The target is a mean nearest-neighbour distance of 2.3304 Å for Be5Al4Fe2 (C2/m), within 0.0030 Å. I varied the biaxial strain in the (001) plane and calculated each setting with PET-OMat-S in UPET. Any run would have to use one of -1.2, 0, +1.2 and +2.4 %.

I started at -1.2 %. That gives 2.2917 Å. The current value is too low. The relevant fact here is that stretching a crystal usually moves its atoms apart. Following it, the next setting is +1.2 %. That run gives 2.3312 Å. This is close enough to 2.3304 Å. The search ends after two runs. An interpolation between the runs places exactly 2.3304 Å near +1.15 %.